Calculations with PBE+D3(BJ) in Quantum ESPRESSO determine at which biaxial strain in the (0001) plane the volume per atom of InSe (P6_3/mmc) reaches 29.458 Å³, to within 0.040 Å³. No setting other than 0, +0.5, +1 and +1.5 % can be run.

Run one, at 0 %: 29.384 Å³. The current value is too low, and stretching a crystal usually gives it more volume. This points to +1 % as the next setting. It gives 29.768 Å³. The target sits between the runs at 0 % and +1 %. The run at +0.5 % in between gives 29.578 Å³. The search ends without a match. The neighbouring settings 0 % and +0.5 % give results on either side of 29.458 Å³, both outside the tolerance. 0 % comes closest, with 29.384 Å³. Linear interpolation puts the target at about +0.19 %.